We have 13 crystals of space group Imm2 and want one whose estimated Vickers hardness is 4.10 GPa, give or take 0.40 GPa. The estimated Vickers hardness is calculated with VASP 6.6.1 at the r2SCAN level, one crystal at a time.

The table below lists the volume per atom of each candidate, taken from earlier calculations.

| candidate | volume per atom (Å³) |
|---|---|
| Al3AsP2 | 21.2 |
| SiC3 | 8.1 |
| Ga3Sb2As | 26.7 |
| Ga2InAs2P | 23.6 |
| Al2InP3 | 22.0 |
| AlGa2As2P | 21.9 |
| Al3Sb2As | 27.2 |
| In3AsP2 | 26.6 |
| In3Sb2As | 32.9 |
| Si3C | 14.8 |
| Al3SbAsP | 24.1 |
| AlB2As3 | 16.5 |
| Ga3AsP2 | 21.0 |

Earlier results for crystals of space group Imm2 show that those with a larger volume per atom mostly have a lower estimated Vickers hardness. We use this to guide our choice.

The search starts with Ga3AsP2, for which we obtain 8.13 GPa. Too high. Following the rule of thumb, we move to a larger volume per atom and try Ga2InAs2P (23.6 Å³), which gives 6.45 GPa. A linear estimate from the last two results suggests a volume per atom of about 27.2 Å³. Among those left, Al3Sb2As is nearest at 27.2 Å³. Its result is 5.43 GPa. A straight line through the last two results puts the target at a volume per atom of about 31.9 Å³. Of the crystals left, In3Sb2As comes nearest, with 32.9 Å³, and it gives 3.63 GPa. It is worth pausing to see why we stop here. The guiding rule, together with what we have calculated, tells us that volume per atom ought to lie between 27.2 Å³ and 32.9 Å³. When we check the remaining candidates, none of them does. The best result we obtained was for In3Sb2As, at 3.63 GPa, after four runs in all.